The question is which biaxial strain in the (001) plane brings the volume per atom of Al4SbAs3 (P-43m) to 25.58 Å³, within 0.03 Å³. Calculations with PBE in CP2K answer it. The set of possible settings is limited to 0, +0.75, +1.5 and +2.25 %.

The search starts at 0 %. The result is 25.19 Å³. So far the result is too low. Since stretching a crystal usually gives it more volume, the next setting is +1.5 %. It gave 25.59 Å³. This is within the tolerance. The search ends. For an exact 25.58 Å³, interpolation between runs suggests about +1.462 %.